This memo records a search among 12 crystals that contain gallium for an elastic constant C11 of 152.60 GPa within 3.00 GPa, calculating one candidate at a time with PET-OMat-S+D3(BJ) in UPET 0.3.1.

Candidate mean nearest-neighbour distances from earlier calculations are tabulated below.

```
candidate              mean nearest-neighbour distance (Å)
AlGa4As3P2 (R3m)                                      2.40
AlGa4InSb6 (R3)                                       2.67
GaInSe2 (P-3m1)                                       2.58
Al3Ga5Te2Se3S3 (P3m1)                                 2.46
GaP (R-3m)                                            2.29
MgGa2Se4 (R-3m)                                       2.42
Sr2CaGa3Si3H3 (R3)                                    2.09
GaAs (Pa-3)                                           2.44
AlGaIn2Se3S (P3m1)                                    2.53
Ga4Te2SeS (P3m1)                                      2.50
GaInSe2 (P-6m2)                                       2.56
GaIn2Sb3 (P3m1)                                       2.74
```

Guide for crystals that contain gallium: a larger mean nearest-neighbour distance mostly means a lower elastic constant C11, according to earlier results.

1. First run: Al3Ga5Te2Se3S3, giving 88.55 GPa.
2. Since the value falls short of the target, Sr2CaGa3Si3H3 is chosen next for its smaller mean nearest-neighbour distance of 2.09 Å. Result: 151.33 GPa.

This is the crystal sought, and the search ends.